Which of 16 crystals that contain nitrogen has a band gap of 1.08 eV, within 0.10 eV? The band gap is calculated with LAK in VASP 6.6.1, one candidate at a time. All structures had been relaxed with PBE before these calculations. For all candidates, the mean atomic mass is known in advance. The values are as follows.

| candidate | mean atomic mass (u) |
|---|---|
| AlWN2 (Imm2) | 59.7 |
| ScAlInN3 (Imm2) | 38.1 |
| YAl2Ga4InN8 (Cm) | 40.5 |
| Hf4RuN5 (I4/mmm) | 88.5 |
| Ti4C3N (R-3m) | 30.2 |
| InAlN2 (I4_1/amd) | 42.5 |
| Ta2MoN3 (P-6) | 83.3 |
| In4As3N (R3m) | 87.3 |
| AlInB2N4 (R3m) | 27.4 |
| Hf3Si3N8 (R-3m) | 52.3 |
| HfWMo2N4 (P2/m) | 76.3 |
| Ga2InN3 (I4/mmm) | 49.4 |
| AlIn4P2N3 (R3m) | 59.0 |
| Al2GaAsN2 (P2_1) | 37.8 |
| SiGe5N8 (Pm) | 35.9 |
| SiGeN2O (Cm) | 28.9 |

For crystals that contain nitrogen, earlier results indicate that the band gap is mostly smaller where the mean atomic mass is higher. This serves as a guide.

1. The search starts with SiGe5N8, which gives 3.17 eV.
2. To bring the value down, a candidate with a higher mean atomic mass is taken: AlWN2, at 59.7 u. The result is 0.00 eV.
3. Joining the last two results by a straight line gives a mean atomic mass of about 51.6 u for the target. Hf3Si3N8, whose mean atomic mass is 52.3 u, is the nearest remaining choice and gives 0.25 eV.
4. This is too low, so a crystal with a lower mean atomic mass is next: YAl2Ga4InN8, with 40.5 u. It gives 2.40 eV.
5. The last two results, taken on a straight line, point to a mean atomic mass near 47.7 u. The next candidate is therefore Ga2InN3, at 49.4 u, which gives 1.03 eV.

The target was 1.08 eV. This crystal meets it within the tolerance, so the search stops here.